We want to find the biaxial strain in the (10-10) plane at which Zn3CdS4 (P3m1) has a minimum direct gap of 1.299 eV, to within 0.009 eV. The calculations use PBEsol in GPAW 26.7.0. The structures used here had already been relaxed with PBE. Only the settings -0.75, 0, +0.75 and +1.5 % can actually be computed here.

Starting at 0 %, we obtain 1.378 eV. This lies above the target. To see which way the value moves, we run at +0.75 % as well and get 1.301 eV. That is within the tolerance, so the search ends here after two runs.